Goal of this workflow: a mean nearest-neighbour distance of 2.709 Å (within 0.001 Å) for Mg2GaAgTe4 (I-42m), reached by adjusting the strain along [001] under uniaxial stress. Each run is an AM05 calculation in SIESTA. You can choose from 0, +1.5, +3 and +4.5 %. Other settings cannot be run.

To begin, we calculate at 0 %. The result is 2.703 Å. So far the value is too low, and stretching a crystal usually moves its atoms apart. That points to +1.5 % as the next setting, and it gives 2.706 Å.

A straight line through the last two runs reaches the target at about +3.0 %. The nearest available setting is +3 %, which gives 2.709 Å. That is close enough to 2.709 Å, and the search ends after three runs.

Every run so far appears in the table below, in the order in which it was made.

```
strain (%)	mean nearest-neighbour distance (Å)
0	2.703
1.5	2.706
3	2.709
```